The aim is to find, among 9 crystals of three elements, a crystal with a band gap of 1.908 eV within 0.200 eV. Candidates are calculated one after another with HSE06 in VASP. The structures used here come from an earlier relaxation with r2SCAN. The table below lists the mean atomic mass of each candidate, which is already known.

| candidate | structure | mean atomic mass (u) |
|---|---|---|
| GaAgSe2 | P-4m2 | 84 |
| MgSb2O6 | P4_2/mnm | 40 |
| InAu3Bi2 | I4/mmm | 187 |
| Al2BAs3 | P3m1 | 48 |
| TiSnO4 | Pmma | 38 |
| Ga4SbAs3 | P6_3mc | 78 |
| ZnSiO3 | R3c | 28 |
| Cs3MnBr5 | I4/mcm | 95 |
| AlGa2As3 | I-4m2 | 65 |

For crystals of three elements, earlier results suggest that the mean atomic mass and the band gap tend to move in opposite directions. Candidates with a higher mean atomic mass are therefore expected to have a smaller band gap.

The first candidate is MgSb2O6, and its band gap comes out as 3.144 eV. The result lies above the target. The next candidate therefore has a higher mean atomic mass: AlGa2As3, at 65 u, which gives 1.774 eV. With this result, the search has found its crystal after two runs.